### Finding a chosen effective hole mass among crystals that contain caesium

The aim is to find, among 10 crystals that contain caesium, a crystal whose effective hole mass is 0.64 mₑ, to within 0.08 mₑ. Candidates are calculated one after the other using LDA in VASP.

From earlier calculations, the candidates have the following values of band gap.

| candidate | band gap (eV) |
|---|---|
| CsPt2Se3 (R-3m) | 0.9 |
| Cs3KCl4 (Im-3m) | 4.6 |
| Cs2NaBiF6 (Fm-3m) | 4.9 |
| CsGe3P3 (Pmc2_1) | 0.6 |
| CsPbBr3 (cubic perovskite) | 1.2 |
| Cs2Zn3SN2 (P6/mmm) | 0.6 |
| Cs2ZrI5Br (I4mm) | 1.4 |
| CsPbBr2Cl (P4/mmm) | 1.2 |
| CsKH2F4 (I422) | 6.3 |
| Cs4GeSnPb2I12 (Pm) | 1.8 |

The choice here is guided by earlier results for crystals that contain caesium, where a larger band gap has mostly come with a larger effective hole mass.

Starting with Cs3KCl4, the calculation gives 1.03 mₑ. That is above the target. Next comes Cs2ZrI5Br, with a smaller band gap of 1.4 eV, and it gives 0.59 mₑ. The result falls within the tolerance, so this crystal is the answer and no more candidates need checking.